The aim is to find, among 9 crystals of space group Pmm2, a crystal whose Debye temperature is 428.4 K to within 10.0 K. Candidates were calculated one after another using MACE-MPA-0 in MACE 0.3.16.

The table below gives, for each candidate, the volume per atom obtained in earlier calculations.

```
candidate,volume per atom (Å³)
TiTaCo5Ru,12.40
ZrHf2VN4,11.29
FeCo2Pt,12.65
MnFe2Co3Ni6,11.26
InCuSO,17.77
Al2GaIn3Sb3As3,29.55
Hf2SeN,15.85
NiCuAg4Sn2,17.46
CrMo7N8,9.75
```

In earlier results for crystals of space group Pmm2, crystals with a larger volume per atom have mostly shown a lower Debye temperature. This observation is used to choose among the candidates.

For Hf2SeN, the first candidate, the calculated Debye temperature is 310.1 K.

To raise the result, a candidate with a smaller volume per atom is needed. ZrHf2VN4, at 11.29 Å³, gives 506.8 K.

The last two results define a straight line. It reaches the target at a volume per atom of about 13.11 Å³. Among those left, FeCo2Pt is closest, at 12.65 Å³, and gives 339.8 K.

Linear estimate from the last two results: a volume per atom of about 11.93 Å³. The closest remaining candidate is TiTaCo5Ru, at 12.40 Å³. It gives 425.3 K.

The search ends with TiTaCo5Ru, whose value of 425.3 K meets the target. In total, four runs were needed.